**A screen of crystals of three elements by maximum zone-centre phonon frequency without LO shift**

In this part we want to find which of 14 crystals of three elements has a maximum zone-centre phonon frequency without LO shift of 1191.8 cm⁻¹, within 40.0 cm⁻¹. The maximum zone-centre phonon frequency without LO shift is calculated for one candidate at a time with SevenNet-l3i5 in SevenNet.

From earlier calculations we already know the mean nearest-neighbour distance for every candidate. These values are shown here:

| candidate | mean nearest-neighbour distance (Å) |
|---|---|
| In3BN4 (P3m1) | 1.951 |
| Ce2TiO6 (P-3m1) | 2.182 |
| GeSn2C5 (P3m1) | 1.798 |
| NiRu2Si6 (Immm) | 2.338 |
| InAuTe2 (R-3m) | 2.976 |
| Zn3Ga2Pt3 (Pmm2) | 2.630 |
| ZrVMo2 (P2/m) | 2.654 |
| HfTiN (Pmn2_1) | 2.147 |
| SrScIr4 (F-43m) | 2.824 |
| MoTeBr (F-43m) | 2.723 |
| Pt8Si7Ge (Pm) | 2.455 |
| TiTaO4 (I-4m2) | 2.009 |
| MgPtO2 (R-3m) | 1.950 |
| ZrMo3Si8 (C222) | 2.554 |

Previous results for crystals of three elements suggest that the mean nearest-neighbour distance and the maximum zone-centre phonon frequency without LO shift tend to move in opposite directions: a larger mean nearest-neighbour distance mostly means a lower maximum zone-centre phonon frequency without LO shift. We let this guide our choice.

1. For InAuTe2, our first candidate, we get a maximum zone-centre phonon frequency without LO shift of 99.8 cm⁻¹.
2. The result is too low. GeSn2C5, with a mean nearest-neighbour distance of 1.798 Å, is a candidate with a smaller mean nearest-neighbour distance, and it gives 1180.0 cm⁻¹.

So this is the crystal we were looking for.